# Finding a crystal with a set Young's modulus among crystals that contain scandium

Aim: among 9 crystals that contain scandium, find one with a Young's modulus of 279.4 GPa (tolerance 6.0 GPa). Each candidate is calculated in turn with PET-OMat-S, using UPET 0.3.1. Table of volumes per atom for the candidates, taken from earlier calculations:

```
candidate      structure  volume per atom (Å³)
MgSc           CsCl type                 23.27
ScGaCu2Se4           I-4                 23.63
ScAlBi2              R3m                 36.04
ScPtSb      half-Heusler                 21.74
Sc4C3               R-3m                 16.10
ScIn3C3            P-6m2                 18.30
Sc3InN             Pm-3m                 17.89
YSc3InN5             R3m                 12.45
LaScH4              R-3m                 12.01
```

Guide for the search: among crystals that contain scandium, the volume per atom and the Young's modulus have mostly moved in opposite directions in earlier results, a larger volume per atom going with a lower Young's modulus.

First candidate: ScAlBi2, Young's modulus 18.1 GPa. Too low, so next a crystal with a smaller volume per atom: YSc3InN5 (volume per atom 12.45 Å³), which gives 280.5 GPa. This is the crystal sought (target 279.4 GPa). Search stopped after two runs.